### Search over biaxial strain in the (111) plane for a target in-plane stress in Si (Pm-3m)

This section describes a search for the biaxial strain in the (111) plane that brings the in-plane stress of Si (Pm-3m) to -1.67 GPa, within a tolerance of 0.20 GPa. All runs used PET-OMAD-S in UPET. The setting can take only the values -2, -1, +1 and +2 %, and no other values were available for the calculations.

A first run at +2 % gives 1.91 GPa. Our value is too high. We know that more stretching needs more tensile stress, so the next setting to try is +1 %, and it yields 0.88 GPa. The value approached the target without reaching it, so the next run is further along, at -1 %. This yields -0.80 GPa. The linear estimate based on the last two runs is about -2.0 %. At -2 %, the nearest setting available, the result is -1.58 GPa. This is within the tolerance, so the search is complete.